**Screening crystals that contain copper for a target density**

We search 11 crystals that contain copper for a density of 6.0 g/cm³, within 0.2 g/cm³. One candidate is calculated at a time, with SevenNet-l3i5 in SevenNet.

Candidates and their known mean atomic mass:

```
candidate,structure,mean atomic mass (u)
GaCuSO,P3m1,45.3
Ni5CuSn6,P-3m1,89.1
Cu2GeSe3,Cc,72.8
Li4CuF5,I4/mmm,18.6
AlCuSe2,I-42d,62.1
SrCu3Ru4O12,Im-3,43.7
BaSrCuP2,Cmc2_1,70.1
K4CuAgP2,C2/m,48.7
AlNi2Cu3AgSn,Pmm2,70.2
CuSi2P3,Imm2,35.4
SrZrCu4Si4,P4mm,54.5
```

For crystals that contain copper, earlier results link the two properties. Those with a higher mean atomic mass mostly have a higher density. The next candidate is chosen on this basis.

The search begins with AlCuSe2, which gives 4.6 g/cm³. This falls short. The next candidate, Cu2GeSe3, has a higher mean atomic mass of 72.8 u. Its result is 5.4 g/cm³. Linear estimate: a mean atomic mass of about 80.8 u. Nearest remaining candidate: Ni5CuSn6 (89.1 u). Result: 8.4 g/cm³. After three runs, the search stopped without a hit. The expected range for the mean atomic mass is 72.8 u to 89.1 u. This follows from the results and the rule used to pick candidates. No untried candidate is inside this range. The best result was 5.4 g/cm³, for Cu2GeSe3.